This brief searches 12 crystals of space group I-4m2 for one whose band gap is 0.881 eV, to within 0.100 eV. Each candidate is calculated in turn with G0W0@PBEsol, using VASP. The structures used here come from an earlier relaxation with PBEsol. The table below lists the mean atomic mass of each candidate, which is already known.

| candidate | mean atomic mass (u) |
|---|---|
| Al2GaSb2As | 73.69 |
| AlIn2Sb3 | 103.65 |
| AlIn2As3 | 80.23 |
| Al2GaAsP2 | 43.43 |
| Hf2TiSiO8 | 46.74 |
| AlGa2SbP2 | 58.36 |
| B3PN2 | 15.24 |
| Al3Sb2P | 59.24 |
| AlIn2As2P | 72.91 |
| YTaO4 | 55.64 |
| Al2GaP3 | 36.10 |
| YV2BiO8 | 43.98 |

Earlier results for crystals of space group I-4m2 show that those with a higher mean atomic mass mostly have a smaller band gap. This guides the choice of candidates.

1. The first candidate is Al3Sb2P, and its band gap comes out as 1.450 eV.
2. The result lies above the target. The next candidate therefore has a higher mean atomic mass: AlIn2As2P, at 72.91 u, which gives 1.289 eV.
3. Since the value is too high, we turn to AlIn2As3, with a higher mean atomic mass of 80.23 u. The result is 0.949 eV.

This crystal is the one that was looked for, and the search ends here.